Which of 8 crystals of four elements has a volume per atom of 21.65 Å³, to within 0.90 Å³? To answer this, the volume per atom is calculated candidate by candidate with PBE, using VASP. To guide the search, we use the mean atomic mass, which is known for each candidate and is shown below.

| candidate | structure | mean atomic mass (u) |
|---|---|---|
| Y2GaPb2As | Amm2 | 122.81 |
| Na3ScBr4F2 | I4/mmm | 47.15 |
| Zn2CdHgTe4 | Cm | 119.27 |
| Li2NbBiO6 | R32 | 41.18 |
| MnFeNi3Pt3 | P4mm | 109.01 |
| Lu2Y2N3F3 | Pm | 62.68 |
| Al3GaB2N6 | P3m1 | 21.36 |
| Fe2SeI2O | P4mm | 76.74 |

Earlier results for crystals of four elements show that those with a higher mean atomic mass mostly also have a larger volume per atom, and this guides the choice of the next candidate.

As the first candidate we take Al3GaB2N6. Its volume per atom comes out at 9.33 Å³.

Since the result lies below the target, we turn to a crystal with a higher mean atomic mass, namely Lu2Y2N3F3 at 62.68 u. It gives 14.60 Å³.

From the last two results on a straight line, the target lies at about 117.96 u in mean atomic mass. The run on Zn2CdHgTe4 (119.27 u) gives 32.92 Å³.

The straight line through the last two results hits the target near 84.46 u in mean atomic mass. Of the crystals left, Fe2SeI2O is nearest, with 76.74 u. It comes out at 22.58 Å³.

The search ends here without a match. Judging from the results so far and the rule that guided the selection, the sought crystal should have a mean atomic mass between 62.68 u and 76.74 u, yet none of the untried candidates falls within that interval. The closest result was that of Fe2SeI2O, with 22.58 Å³.